**Tuning the band gap of BeSe (zinc blende) by shear strain ε_xy**

Using LDA in the unnamed plane-wave code, I searched for the shear strain ε_xy at which BeSe (zinc blende) has a band gap of 2.21 eV, within 0.01 eV. The answer has to come from runs at 0, +0.29, +0.57, +0.86, +1.14, +1.43, +1.71 and +2 %, as I cannot run at any other setting.

I started at 0 %, which gives 2.40 eV. The first run was at an extreme setting and gave a value that was too high. Only settings on one side of it remain, so I continued with +0.29 %, which gives 2.38 eV. That was the right direction, but not far enough. The next run, at +0.57 %, gives 2.35 eV.

The linear estimate from the last two runs is about +1.88 %. I used +2 %, the nearest setting available, and it gives 2.17 eV. A straight line through the two latest runs points to about +1.68 %. The nearest available setting is +1.71 %, where I obtained 2.21 eV. That result lies close enough to the target of 2.21 eV, and the search stops after five runs.

The table below lists all runs described above, in the order in which I made them.

```
strain (%)  band gap (eV)
0                    2.40
0.29                 2.38
0.57                 2.35
2                    2.17
1.71                 2.21
```